Adjusting the biaxial strain in the (001) plane to reach a required band gap of Na2S (antifluorite)

The question is at which biaxial strain in the (001) plane the band gap of Na2S (antifluorite) reaches 3.19 eV, within 0.01 eV. This is answered by calculations with r2SCAN in VASP 6.6.1. It should be kept in mind that calculations are possible at -1.6, -0.8, 0, +0.8 and +1.6 % and at no other settings.

A first calculation was made at 0 %, giving 3.16 eV.

This is too low, and from one run the direction to go is not known, so a second run is made at -0.8 %. It gives 3.19 eV. With this, the tolerance is satisfied and the search was stopped.